Using GPAW with PBE, runs at several settings were made to find the share of Te replaced by S at which the formation energy of Ge2Sb2Te3Se2 (Cm) is -0.111 eV/atom, within 0.005 eV/atom. Only the settings 0, 33.3, 66.7 and 100 % were available for the runs.

Starting at 100 %, the calculation returns -0.219 eV/atom. A value below the target was obtained in the first run, which used a setting at one end of the range. The search is therefore continued on the one remaining side, with 66.7 %. The result is -0.169 eV/atom.

From a linear estimate based on the last two runs, the target should be reached at about 28 %. Running at the nearest available setting, 33.3 %, gives -0.125 eV/atom. The previous step went the right way without getting far enough, and so the next run at 0 %, further on, gives -0.112 eV/atom. That is within the tolerance, so this run concluded the search.